I looked for the biaxial strain in the (001) plane at which TiNbSi4 (Amm2) has a mean nearest-neighbour distance of 2.447 Å, allowing 0.005 Å either way, and used PBE in VASP for every run. Runs can be done at -4.5, -3, -1.5 and 0 % and at no other setting.

My first run was at 0 %. It gave 2.518 Å.
The value so far is too high. Since stretching a crystal usually moves its atoms apart, I moved to −1.5 %, which gave 2.490 Å.
A straight line through the last two runs reaches the target at about −3.8 %. The nearest setting available is −4.5 %, and it gave 2.436 Å.
Since the target falls between the runs at −4.5 % and −1.5 %, I chose −3 %, between the two. It gave 2.462 Å.
This search ended without a match. −4.5 % and −3 % are next to each other among the available settings, and their results enclose 2.447 Å, yet both fall outside the tolerance. I record −4.5 % as the closest, with 2.436 Å. Interpolating linearly between them puts the target at about −3.9 %.